The question is at which biaxial strain in its plane the film height of MoSe2 (single layer) reaches 3.687 Å, within 0.005 Å. We answer it with r2SCAN calculations in VASP 6.6.1. The runs can only be carried out at the following settings: -1.5, 0, +1.5 and +3 %.

We begin with −1.5 %, which yields 3.743 Å. Because the opening run was made at an extreme setting and already gave a value that is too high, the search can only move in one direction. We continue with 0 %, which yields 3.714 Å.

A straight line through the two latest points gives about +1.4 %. We run the nearest available setting, +1.5 %, and get 3.684 Å. The result is within the tolerance, which completes the search. In total we made three runs.

The table below lists every run described above, in the order in which it was made.

| strain (%) | height (Å) |
|---|---|
| −1.5 | 3.743 |
| 0 | 3.714 |
| 1.5 | 3.684 |